Strain along [010] under uniaxial stress needed for the target density of ZrTi5N6 (C2/m)

The task is to find the strain along [010] under uniaxial stress giving ZrTi5N6 (C2/m) a density of 6.131 g/cm³, to within 0.005 g/cm³. Runs are done with GFN1-xTB in tblite. The available settings are limited to -1.2, 0, +1.2 and +2.4 %.

Run 1 at 0 % gives 6.192 g/cm³. It is known that stretching a crystal usually lowers its density. With the value too high, the next setting is +2.4 %, and it gives 6.128 g/cm³. The target, 6.131 g/cm³, is met within tolerance. Search complete.